Which of 15 crystals that contain arsenic has an estimated Vickers hardness of 3.0 GPa, within 0.2 GPa? The estimated Vickers hardness is calculated with MACE-MPA-0 in MACE 0.3.16, one candidate at a time.

From earlier calculations, the mean nearest-neighbour distance of every candidate is already known.

```
candidate	structure	mean nearest-neighbour distance (Å)
GaIn5As2N4	Cm	2.187
AlGa2As2P	Pm	2.422
Ga2In2AsP3	Cmm2	2.469
In3SbAs2	Imm2	2.712
Al2Ga3As2N3	R3m	2.084
In4SbAs2P	Pmm2	2.653
GaIn2AsN2	Imm2	2.128
AlIn5As2P4	Cm	2.514
Al4AsP3	P-43m	2.393
B8Sb4As3P	I-4m2	2.116
Al4SbAs2P	Pmm2	2.469
Ga4In4As5P3	P3m1	2.506
In6Sb5As	Cm	2.802
InBAsP	Pm	2.207
Ga3In3As4P2	C222	2.509
```

Within crystals that contain arsenic, mean nearest-neighbour distance and estimated Vickers hardness mostly move in opposite directions in earlier results, with a larger mean nearest-neighbour distance giving a lower estimated Vickers hardness. This guides which candidate comes next.

The first calculation, for Al4AsP3, gives 6.5 GPa. That is too high, so a crystal with a larger mean nearest-neighbour distance comes next: In6Sb5As, with 2.802 Å. It gives 2.6 GPa. Linear estimate from the last two results: a mean nearest-neighbour distance of about 2.760 Å. The closest remaining candidate is In3SbAs2, at 2.712 Å, giving 2.7 GPa. The last two results, joined by a straight line, suggest a mean nearest-neighbour distance of about 2.442 Å. Among the remaining crystals, AlGa2As2P at 2.422 Å is closest. It gives 5.8 GPa. A linear estimate puts the target near a mean nearest-neighbour distance of 2.684 Å, so In4SbAs2P, the nearest remaining at 2.653 Å, comes next. The result is 3.1 GPa. Its result matches the target of 3.0 GPa within the tolerance, and the search stops after five runs.